### Selecting from crystals of space group Fmmm that contain selenium by formation energy

We have 11 crystals of space group Fmmm that contain selenium and want one with a formation energy of −0.354 eV/atom, allowing 0.020 eV/atom. Calculations with MACE-MPA-0 in MACE 0.3.16 are made for one candidate at a time.

Earlier calculations give the following values of volume per atom for the candidates.

\begin{tabular}{lr}
\hline
candidate & volume per atom (Å³) \\
\hline
GaInTeSe & 29.565 \\
Pd2SeO & 16.824 \\
Ga2TeSe & 26.675 \\
Cs2Pd2PtSe4 & 30.558 \\
GaTlTeSe & 30.701 \\
Cs2Pt3Se4 & 31.273 \\
Al2TeSe & 26.548 \\
GaAgTeSe & 25.120 \\
In2TeSe & 32.007 \\
Cs2Pd3Se4 & 30.153 \\
TeSe3 & 25.650 \\
\hline
\end{tabular}

We let earlier results for crystals of space group Fmmm that contain selenium guide the choice. In those, a larger volume per atom mostly came with a lower formation energy.

1. We begin with Pd2SeO, for which the calculation gives −0.290 eV/atom.
2. The value lies above the target. Moving to a larger volume per atom, we calculate GaAgTeSe, whose volume per atom is 25.120 Å³, and get −0.199 eV/atom.
3. Contrary to the rule of thumb, GaAgTeSe took us further from the target. The volume per atom is evidently not the only factor, so we carry on. Since we are above the target, we choose a crystal with a larger volume per atom. Ga2TeSe, at 26.675 Å³, gives −0.348 eV/atom.

That is close enough to the target of −0.354 eV/atom, so this crystal is our answer.